I want to find, among 13 crystals that contain indium, one with a shear modulus of 146.0 GPa, within 3.0 GPa. I compute the candidates one after another with PET-OMAD-S in UPET.

From earlier calculations I already have the formation energy for every candidate:

\begin{tabular}{lr}
\hline
candidate & formation energy (eV/atom) \\
\hline
YIn5N6 (P2/m) & -0.19 \\
AlIn5As2N4 (Cm) & -0.07 \\
InAg4Au2Sn (P3m1) & 0.04 \\
MgIn2GeN4 (I-4) & -0.34 \\
AlInB3N5 (Cm) & -0.73 \\
GaIn4BP6 (Cm) & -0.11 \\
InP (NiAs type) & 0.04 \\
Ga3In4BSb8 (P3m1) & 0.05 \\
AlIn6N7 (I-4m2) & -0.19 \\
In6SbAs3P2 (Cm) & -0.16 \\
Al3GaIn5Sb3As6 (P31m) & -0.18 \\
In4Se3 (R-3m) & -0.38 \\
AlGa2In2SbAs4 (Cm) & -0.24 \\
\hline
\end{tabular}

For crystals that contain indium, earlier results show the formation energy and the shear modulus mostly moving in opposite directions: a higher formation energy, a lower shear modulus. I choose the candidates with this in mind.

My first calculation is for AlIn5As2N4. It gives 40.1 GPa.

The last value is too low. I continue with AlInB3N5, whose formation energy of -0.73 eV/atom is lower, and get 145.2 GPa.

The target of 146.0 GPa is met by AlInB3N5, with 145.2 GPa. This concludes the search after two runs.